The search concerned 13 crystals that contain aluminium. An elastic constant C44 of 155.9 GPa, with a tolerance of 5.0 GPa, was to be found, and the candidates were calculated one at a time at the PBEsol level with ABINIT.

The formation energy of each candidate is known from earlier calculations and is listed below.

\begin{tabular}{lr}
\hline
candidate & formation energy (eV/atom) \\
\hline
BaAlGa (P-6m2) & -0.3432 \\
Al3AsP2 (P3m1) & -0.5226 \\
Al3P2N (P3m1) & -0.5907 \\
Al2BAs2P (P3m1) & -0.1728 \\
GaAlP2 (P-4m2) & -0.4910 \\
AlGaHgS4 (I-4) & -0.7166 \\
AlIr (CsCl type) & -0.9228 \\
AlInO3 (R3c) & -2.3209 \\
ScAlN2 (P4/mmm) & -1.5887 \\
ScAlIn2N4 (R-3m) & -0.6982 \\
YAlO3 (cubic perovskite) & -3.3129 \\
YAlN2 (P3m1) & -1.3479 \\
GaAlSb2 (I-42d) & -0.1197 \\
\hline
\end{tabular}

For crystals that contain aluminium, it was found earlier that the elastic constant C44 is mostly lower where the formation energy is higher. This trend is used in selecting candidates.

BaAlGa was calculated first, yielding an elastic constant C44 of 25.2 GPa.

A result below the target was obtained, so AlInO3 was selected, having a lower formation energy of −2.3209 eV/atom. The calculation gave 95.1 GPa.

The value falls short of the target. Accordingly, YAlO3, whose formation energy is lower at −3.3129 eV/atom, was calculated next and yielded 154.3 GPa.

This crystal meets the tolerance and is recorded as the result of the search, which required three runs.